Locating the biaxial strain in the (001) plane at which ZnO (rock salt) attains a required strain normal to the plane

This section describes a search for the biaxial strain in the (001) plane at which the calculated strain normal to the plane of ZnO (rock salt) equals 1.218 % within 0.100 %. All runs used r2SCAN+D3(BJ)-ATM as implemented in the unnamed plane-wave code. Runs are available at -1, -0.5, +0.5 and +1 % and at no other settings.

We began at +0.5 %, which yields -0.584 %.

The current value is too low. As a crystal that is stretched in a plane usually gets thinner across it, the appropriate next setting is -1 %, and this yields 1.226 %. With the target of 1.218 % now matched within the tolerance, the search ends after two runs.